On the strain along [001] under uniaxial stress at which TiN (rock salt) attains a prescribed uniaxial stress

Calculations with VASP, using PBEsol, are employed to determine the strain along [001] under uniaxial stress at which the uniaxial stress of TiN (rock salt) equals -8.690 GPa to within 2.000 GPa. Calculations are, however, available only at -3, -1.5, +1.5 and +3 %, so the answer must be drawn from these settings alone.

At +3 %, the calculation yields 14.915 GPa. -1.5 % is the setting taken next. The reasoning is straightforward: the value is at present too high, and more stretching needs more tensile stress. At -1.5 % the calculation gives -9.526 GPa. With the target met to within the tolerance, nothing further is required.